Adjustment of biaxial strain in the (010) plane to obtain a given band gap in SiGeO4 (P2_1/c)

For SiGeO4 (P2_1/c), the biaxial strain in the (010) plane is sought at which the band gap equals 2.68 eV, with a tolerance of 0.05 eV. The values are obtained from calculations with LDA in SIESTA 5.4.2. Structural relaxation preceded these calculations and was performed with PBE. Only the settings -2.4, -1.2, 0, +1.2 and +2.4 % are accessible to calculation.

At 0 %, the first run produces a value of 2.42 eV. This value is too low, and a single run does not indicate in which direction to proceed. A second run is therefore made at −2.4 %, giving 2.94 eV. A straight line fitted to the last two values meets the target at approximately −1.2 %. The run at −1.2 %, the setting closest to this estimate, returns 2.66 eV. This agrees with the target within the tolerance, so no further calculation is required.